**Tuning the strain along the line at right angles to a shortest lattice vector under uniaxial stress to reach a chosen band gap in BiSbTe2Se (single layer)**

Take BiSbTe2Se (single layer). We change its strain along the line at right angles to a shortest lattice vector under uniaxial stress until the band gap is 0.47 eV, within 0.02 eV. The calculations are PBEsol, done in GPAW. The catch is that runs exist for 0, +1.5, +3 and +4.5 % and for nothing in between.

Start with 0 %. The value comes out at 0.65 eV.

With the extreme setting yielding an excessive value in the first run, the remaining candidates all lie on a single side. The subsequent calculation at +3 % returns 0.47 eV. That is close enough to the target. The search took two runs.